Target: band gap of 0.500 eV for PbTe (rock salt), within 0.005 eV. Setting to vary: strain along [001] under uniaxial stress. Calculations with PBEsol in GPAW. The available settings are -2.4, -1.2, 0, +1.2 and +2.4 %. Nothing in between can be run.

First calculation at 0 % gives 0.592 eV. Over the target. A second setting is needed, −1.2 %. Result is 0.557 eV. A line through the last two points hits the target near −3.2 %. Closest option is −2.4 %. Got 0.502 eV. This meets the target of 0.500 eV. Done after three runs.